The task is to find the share of Si replaced by Hf at which TiSi3O8 (Immm) has an effective hole mass of 1.490 mₑ, to within 0.030 mₑ. The effective hole mass is calculated with PBE in GPAW. Before these calculations, the structures had been relaxed with PBEsol. Only the settings 0, 33.3, 66.7 and 100 % are available for the runs, so the answer has to be one of these.

A first run is made at 33.3 %, and it gives 1.701 mₑ. The first result exceeds the target. A second point is needed to see the direction, so we calculate at 66.7 % and get 1.822 mₑ. The value moved away from the target. We therefore turn around and calculate at 0 %, which gives 1.475 mₑ. Since this value lies within the tolerance, no further run is needed.

The runs described so far are summarised in the following table, in the order they were made.

```
share replaced (%)  hole mass (mₑ)
33.3                         1.701
66.7                         1.822
0                            1.475
```